Search among crystals that contain copper for a target mean nearest-neighbour distance

Calculations with r2SCAN in VASP are run on 12 crystals that contain copper, one after the other, until one has a mean nearest-neighbour distance of 2.5513 Å within 0.0200 Å.

The mean atomic mass of each candidate is already known. It is listed below.

| candidate | structure | mean atomic mass (u) |
|---|---|---|
| BaCuTe2 | P4/nmm | 114.0 |
| MgCd2CuS4 | P3m1 | 55.1 |
| Cu3BiS4 | P-43m | 66.0 |
| MgCu2Ge | Heusler | 56.0 |
| Ti3Nb2Cu5 | P3m1 | 64.7 |
| CsCu4Se3 | P4/mmm | 78.0 |
| Hf2Cu | I4/mmm | 140.2 |
| GaCuSe2 | P4/mmm | 72.8 |
| CuAu3 | Cu3Au type | 163.6 |
| AlCu6Bi | Pmm2 | 77.2 |
| AlCu4 | I4/m | 56.2 |
| Al2CuAg | P-6m2 | 56.3 |

Earlier data on crystals that contain copper show a trend. A higher mean atomic mass mostly comes with a larger mean nearest-neighbour distance. First candidate: Hf2Cu. Result: 2.8283 Å. The result exceeds the target. We move to AlCu6Bi, with a lower mean atomic mass of 77.2 u, and get 2.5431 Å. That is within the tolerance, so this crystal is the one sought. The search took two runs.